Targeting a specified volume per atom in Al2Ga2In3As7 (R3m) through control of biaxial strain in the (0001) plane

Calculations with PET-OMat-S, performed in UPET 0.3.1, are used to determine the biaxial strain in the (0001) plane at which the volume per atom of Al2Ga2In3As7 (R3m) equals 25.98 Å³ to within 0.04 Å³. Within this study, a crystal can be evaluated at -1, -0.5, 0, +0.5 and +1 % only.

A first calculation is made at 0 % and returns 26.17 Å³. The result up to this point is too high. Given that stretching a crystal usually gives it more volume, the setting −1 % is examined next. It gives 25.78 Å³. The last two results, joined by a straight line, point to about −0.49 %. Calculation at the nearest available setting, −0.5 %, returns 25.97 Å³. This value satisfies the tolerance, and the search therefore ends.